**Target mean nearest-neighbour distance among crystals of space group R3m**

Using PBE+D3(BJ) in GPAW, I calculate the mean nearest-neighbour distance of 13 crystals of space group R3m one at a time until one gives 2.13 Å within 0.02 Å.

I already have the mean atomic mass for every candidate, as listed here.

| candidate | mean atomic mass (u) |
|---|---|
| Cd2PI | 95.7 |
| NbBiC2 | 81.5 |
| AlCuAsBr | 61.3 |
| Nb3SnS8 | 54.5 |
| WO2 | 71.9 |
| NiPtSe2 | 102.9 |
| GaSbTe2Se | 105.1 |
| TaTeSe | 129.2 |
| GaAuSeS | 94.4 |
| GaTe | 98.7 |
| InAuTeS | 117.9 |
| Cd2SeS | 84.0 |
| AlAuPBr | 83.7 |

For crystals of space group R3m, a higher mean atomic mass has mostly gone with a larger mean nearest-neighbour distance in earlier results, and this guided my choice.

For TaTeSe, the first candidate, I get 2.66 Å. The result is too high. I move to a lower mean atomic mass and try NbBiC2 (81.5 u), which gives 2.12 Å. With this result, the search is complete. This is the crystal I was after.